# Finding the biaxial strain in the (0001) plane that gives V3Al3N8 (R-3m) the mean nearest-neighbour distance I want

The aim is to locate the biaxial strain in the (0001) plane for which the mean nearest-neighbour distance of V3Al3N8 (R-3m) comes to 1.8599 Å within 0.0020 Å, using PBE in VASP 6.6.1. We can run the calculation at -4.5, -3, -1.5 and 0 % and at no other setting.

A first calculation at 0 % comes out at 1.8815 Å.

At this point the result is too high. We know that stretching a crystal usually moves its atoms apart, so the search moves to −1.5 %, and that run gives 1.8723 Å.

Drawing a straight line through the two most recent points puts the target near −3.5 %, so the next run is at −3 %, the closest setting available, and it yields 1.8602 Å.

That meets the target within the tolerance, so we can stop here.

The table below lists every run from the steps above, in the order they were carried out.

| strain (%) | mean nearest-neighbour distance (Å) |
|---|---|
| 0 | 1.8815 |
| −1.5 | 1.8723 |
| −3 | 1.8602 |